**Choosing among films that contain germanium to match a set ionisation energy**

This page records a search among 11 films that contain germanium for an ionisation energy of 4.767 eV, with a tolerance of 0.100 eV. Each candidate is calculated in turn with PBEsol in the unnamed code. The table below lists the band gap for each candidate, taken from earlier calculations.

```
candidate         crystal structure             film  band gap (eV)
Ag2GeTeS2(100)                 Imm2            8.3 Å           0.77
LiGeBO4(100)                    I-4            4.5 Å           2.24
Ge3Sn(11-20)                   P3m1  8.3 Å, H-capped           1.10
CdGeN2(010)                  Pna2_1           13.7 Å           1.02
Ge2SnTe2Se(010)                  Cm           10.4 Å           0.39
MgGeO3(10-11)                   R-3            4.1 Å           2.82
GeO2(101)                  P4_12_12            8.2 Å           3.27
Si2GeC(100)                  Pmn2_1           10.1 Å           0.28
GeSn3C2(11-20)                 P3m1            3.8 Å           0.63
Sc2Ge2Te4Se(010)                 Cm           11.5 Å           0.94
Mg2Ge(110)             antifluorite           13.5 Å           0.34
```

In earlier work on films that contain germanium, the ionisation energy has generally been higher where the band gap is larger, so we pick candidates with that in mind.

1. A first calculation, for Sc2Ge2Te4Se(010), yields an ionisation energy of 4.893 eV.
2. The result is too high. Choosing a smaller band gap, we take GeSn3C2(11-20), whose band gap is 0.63 eV, and get 4.824 eV.

This is the crystal in question, found after two runs.